The aim here is to find, among 13 crystals of space group P6_3/mmc, one with a density of 4.33 g/cm³ to within 0.20 g/cm³. Each candidate is calculated in turn using r2SCAN in GPAW. Below we list the mean atomic mass, which is already available for all candidates.

| candidate | mean atomic mass (u) |
|---|---|
| HgTe | 164.1 |
| NaCuAs | 53.8 |
| ScTe | 86.3 |
| Ti3In | 64.6 |
| MgAlAu2 | 111.3 |
| CsF | 76.0 |
| Mo3C2 | 62.4 |
| Nb2SnC | 79.1 |
| Cr3Pt | 87.8 |
| BaCuSb | 107.5 |
| MgAg2Pb | 111.8 |
| BaHCl | 57.9 |
| Ag3Sb | 111.3 |

Earlier results for crystals of space group P6_3/mmc show that those with a higher mean atomic mass mostly have a higher density, which helps guide the choice here. Our first calculation, for MgAlAu2, yields 10.27 g/cm³. That is too high, so we turn to a crystal with a lower mean atomic mass: NaCuAs, whose mean atomic mass is 53.8 u. It gives 4.41 g/cm³. This crystal fits the target of 4.33 g/cm³, which ends the search.